# Adjusting the share of Ga replaced by In to obtain a given Young's modulus in Ga5As3P2 (Imm2)

At which share of Ga replaced by In does the Young's modulus of Ga5As3P2 (Imm2) come to 88 GPa, within 1 GPa? I answered this with calculations using PET-OMat-S in UPET 0.3.1. Only 40, 60, 80 and 100 % can be used as settings.

A first run at 80 % results in 76 GPa. This is below the target, and a single run does not show which way to go, so I made a second run at 100 %. It gives 72 GPa. The last step went in the wrong direction, so I moved to the other side, to 60 %. It gives 80 GPa. Since the last step did not go far enough, I moved on to 40 % and obtained 87 GPa. This is within the tolerance of the target, so I stopped the search here.

Below, each run mentioned in the text appears in the order in which I performed it.

| share replaced (%) | Young's modulus (GPa) |
|---|---|
| 80 | 76 |
| 100 | 72 |
| 60 | 80 |
| 40 | 87 |